Question for this entry: at which strain along [11-20] under uniaxial stress does the volume per atom of Mg2Zn3SeS4 (R3m) come to 22.17 Å³ (within 0.02 Å³)? I answer it with PET-OMat-S runs in UPET. I can only run the calculations at 0, +1.5, +3 and +4.5 %.

I started at 0 % and got 22.03 Å³. Result is too low. From physics, stretching a crystal usually gives it more volume. Next I ran +3 %, and it gave 22.28 Å³. Drawing a straight line through the last two points puts the target near +1.7 %. At +1.5 %, the nearest available, the result is 22.16 Å³. This one is within tolerance: 22.16 Å³ at +1.5 %, after three runs.